## The biaxial strain in the (001) plane required for a chosen density in ReTeS (F-43m)

The problem is to find the biaxial strain in the (001) plane at which the density of ReTeS (F-43m) reaches 8.791 g/cm³, within 0.010 g/cm³. Calculations with PBE in VASP are used to answer it. Runs may be carried out at -0.75, 0, +0.75 and +1.5 %, and at no other settings.

The calculation at +1.5 %, our starting point, gives 8.561 g/cm³. Because stretching a crystal usually lowers its density, a result that is too low tells us on which side of the current setting to look. The next run uses +0.75 % and yields 8.630 g/cm³. A linear estimate from the last two results places the target near -1.00 %. We therefore run at -0.75 %, the nearest setting available, and obtain 8.785 g/cm³. This lies within the tolerance of the target, and the search ends here after three runs.

The runs described above are collected in the following table, in the order in which they were carried out.

| strain (%) | density (g/cm³) |
|---|---|
| 1.5 | 8.561 |
| 0.75 | 8.630 |
| -0.75 | 8.785 |